This section searches 10 crystals that contain magnesium for a shear modulus of 47.7 GPa, with a tolerance of 2.0 GPa. The shear modulus of each candidate is computed in turn with SevenNet 0.13.0 at the SevenNet-0 level. The table below lists the volume per atom of each candidate, taken from earlier calculations.

```
candidate   structure  volume per atom (Å³)
Mg4HfTiO8      P222_1                 11.52
MgZnCd2O4       P-4m2                 14.56
Mg3ZnCdO5        P2/m                 10.61
Mg3ZnSe4        Pm-3m                 20.67
MgSb2O6       P-42_1m                 11.99
Mg6Cd2CN       P4/mmm                 17.51
MgZn5Te6           R3                 30.37
MgZnSn4O10       Amm2                 13.59
Mg3CdH8          Cmmm                 10.21
Mg3Sb2          P-3m1                 26.68
```

Among crystals that contain magnesium, a larger volume per atom has mostly gone together with a lower shear modulus in earlier results, and the choice was made accordingly.

The first calculation is for Mg3ZnCdO5 and gives 60.8 GPa. The value exceeds the target. Next is MgZnCd2O4, whose volume per atom is larger, at 14.56 Å³. The result is 28.6 GPa. A straight line through the last two results puts the target at a volume per atom of about 12.22 Å³. Of the candidates left, MgSb2O6 comes nearest, with 11.99 Å³, and it gives 73.7 GPa. A straight line through the last two results puts the target at a volume per atom of about 13.47 Å³. Of the crystals left, MgZnSn4O10 comes nearest, at 13.59 Å³, and gives 48.3 GPa. This crystal is therefore the one that was looked for.